## Screening crystals of three elements for a chosen minimum direct gap

The question here is which of 11 crystals of three elements has a minimum direct gap of 2.4 eV, within 0.2 eV. We calculate the minimum direct gap one candidate at a time with G0W0@PBE in VASP 6.6.1. The crystal structures were relaxed beforehand with PBE, and these calculations start from those structures. We don't have to calculate the mean atomic mass. It is already known for all candidates:

<table>
<tr><th>candidate</th><th>mean atomic mass (u)</th></tr>
<tr><td>TiNiSn (half-Heusler)</td><td>75.1</td></tr>
<tr><td>MgSiO3 (C2/m)</td><td>20.1</td></tr>
<tr><td>MgSiO3 (R-3)</td><td>20.1</td></tr>
<tr><td>Na2Sn2O3 (R-3m)</td><td>47.3</td></tr>
<tr><td>Hf3TiS8 (P-4m2)</td><td>70.0</td></tr>
<tr><td>GaAlN2 (Cm)</td><td>31.2</td></tr>
<tr><td>GaAlN2 (Pmc2_1)</td><td>31.2</td></tr>
<tr><td>Sc2InN3 (P-3m1)</td><td>41.1</td></tr>
<tr><td>KBrO3 (R3m)</td><td>33.4</td></tr>
<tr><td>ScAlO3 (R3m)</td><td>24.0</td></tr>
<tr><td>SiGe3O8 (Immm)</td><td>31.2</td></tr>
</table>

For crystals of three elements, earlier results suggest that a higher mean atomic mass mostly goes with a smaller minimum direct gap. That tells us which candidate to try. We start with ScAlO3, and its minimum direct gap comes out as 6.2 eV. Too high. Na2Sn2O3, whose mean atomic mass is 47.3 u, is higher in mean atomic mass and gives 2.3 eV. This result is close enough to 2.4 eV, which makes it the crystal we were after.